### A target minimum direct gap among crystals of space group P-3m1 that contain hydrogen

The task is to pick from 8 crystals of space group P-3m1 that contain hydrogen the one whose minimum direct gap is 4.926 eV, to within 0.080 eV. Each candidate in turn is calculated with PBE+D3(BJ), using Quantum ESPRESSO.

We already have the mean atomic mass for all candidates. The table lists it.

```
candidate,mean atomic mass (u)
Mg4H2O5,16.29
HC,6.51
MgB2H8,4.91
CaH2O2,14.82
ZnH2O2,19.88
Mg3H4O5,13.08
MgAl2H8,7.85
Ca2HN,23.79
```

A guide for crystals of space group P-3m1 that contain hydrogen: when the mean atomic mass is higher, the minimum direct gap is mostly smaller. Earlier results show this. Starting with Mg4H2O5, we obtain 4.505 eV. Since the value is too low, the next candidate has a lower mean atomic mass. That is CaH2O2, with 14.82 u. Its result is 4.315 eV. The result for CaH2O2 went the wrong way. The mean atomic mass does not fully control the result. The search continues. Since the value is too low, the next candidate has a lower mean atomic mass. That is MgAl2H8, with 7.85 u. Its result is 4.916 eV. This is the crystal we looked for.